We look among 9 crystals that contain indium for one with a volume per atom of 24.27 Å³, within 0.70 Å³. Each candidate is calculated separately with PET-MAD-S 1.6 in UPET. The table lists the mean atomic mass of the candidates, which is known in advance.

```
candidate     structure  mean atomic mass (u)
AlIn3P4            Amm2                    62
ScAl6InN8            Cm                    27
InHF2            P4/mmm                    38
Sc2InBN4           P2/m                    34
In3Au3Sb2N2        P4mm                   121
AlIn2Sb2P          P3m1                    89
InAuPdPt           Pmm2                   153
Li2AlInTe4          I-4                    83
AlGa2In3AsN5       P3m1                    55
```

Previous results for crystals that contain indium indicate that the volume per atom is mostly larger when the mean atomic mass is higher. That helps us choose among the candidates.

1. For AlIn2Sb2P, the first crystal we calculate, the volume per atom is 29.79 Å³.
2. The value exceeds the target, so AlIn3P4, with a lower mean atomic mass of 62 u, comes next and gives 24.34 Å³.

This is the crystal that meets the target of 24.27 Å³, so the search is complete.